Goal: find the share of Hg replaced by Cd at which the density of HgTe (wurtzite) is 7.9 g/cm³, give or take 0.1 g/cm³. The calculations are done with PET-OMAD-S in UPET. Runs can only be done at the following settings: 0, 16.7, 66.7, 83.3 and 100 %.

We start at 100 % and get 5.8 g/cm³.

The first run already used the setting at one end of the range, and the result came out too low. That leaves only the settings on one side, so the next run uses 66.7 %, which gives 6.5 g/cm³.

A linear estimate based on the last two runs lands at about 0 %. The run at the nearest setting, 0 %, gives 7.9 g/cm³.

This falls inside the tolerance, so the search is finished.